Calculations with rSCAN in GPAW 26.7.0 are used to find out at which biaxial strain in the (010) plane the minimum direct gap of WMo3S8 (Pmm2) equals 1.418 eV, to within 0.030 eV. The crystal structures used here were relaxed beforehand with r2SCAN+rVV10. The set of settings for which runs can be carried out is fixed to 0, +1, +2 and +3 %.

The first run, at 0 %, gives 1.607 eV. With the first run at the edge of the available settings already too high, the search can only continue in one direction. It proceeds to +1 %, where the result is 1.417 eV. This result is within the tolerance, so the search ends here. If the results are interpolated, the setting for exactly 1.418 eV comes out at about +0.99 %.